Aim: find the biaxial strain in the (001) plane at which YBiSbBrO4 (I4/mmm) has a maximum zone-centre phonon frequency without LO shift of 552.33 cm⁻¹, within 2.00 cm⁻¹, using PBEsol in the unnamed code. Settings are limited to -0.75, 0, +0.75 and +1.5 %.

A first run at 0 % yields 562.48 cm⁻¹. That is too high, and one run does not show which way to go, so a second run follows at -0.75 %: 573.54 cm⁻¹. Drawing a straight line through the last two results puts the target near +0.69 %. The closest available setting is +0.75 %, which gives 551.73 cm⁻¹. The target, 552.33 cm⁻¹, is reached within tolerance, so the search ends here after three runs.